Searching crystals of two elements for a chosen bulk modulus

Which of 12 crystals of two elements has a bulk modulus of 68 GPa, within 6 GPa? The bulk modulus is calculated for one candidate at a time with PBEsol+D3(BJ) in GPAW 26.7.0. From earlier calculations, the volume per atom of every candidate is already known:

\begin{tabular}{lrr}
\hline
candidate & structure & volume per atom (Å³) \\
\hline
GaN & zinc blende & 11.7 \\
MgO & rock salt & 9.1 \\
CaHg & CsCl type & 24.5 \\
TeO2 & rutile & 14.0 \\
ZnTe & zinc blende & 26.8 \\
ZnSe & zinc blende & 21.7 \\
ZnO & zinc blende & 11.6 \\
SrHg & CsCl type & 28.6 \\
ZnO & rock salt & 9.5 \\
BaHg & CsCl type & 32.6 \\
Li2S & P6\_3/mmc & 14.8 \\
ZnS & zinc blende & 18.7 \\
\hline
\end{tabular}

Among crystals of two elements, a larger volume per atom mostly goes with a lower bulk modulus, as earlier results show. We use this to choose among the candidates. Starting with GaN, we obtain 207 GPa. Too high. Following the rule of thumb, we pick SrHg, with a larger volume per atom of 28.6 Å³. The result is 39 GPa. From the last two results, a straight line points to a volume per atom near 25.7 Å³. ZnTe is nearest among those left, with 26.8 Å³, and gives 56 GPa. Linear estimate from the last two results: volume per atom about 25.5 Å³. The nearest remaining candidate, CaHg at 24.5 Å³, gives 49 GPa. Against the expected tendency, CaHg moved the result away from the target. The volume per atom alone does not determine the outcome. The search goes on. To raise the result, we choose a smaller volume per atom. The candidate ZnSe (21.7 Å³) gives 71 GPa. The value is within the tolerance. This crystal is therefore the one sought, and the search ends after five runs.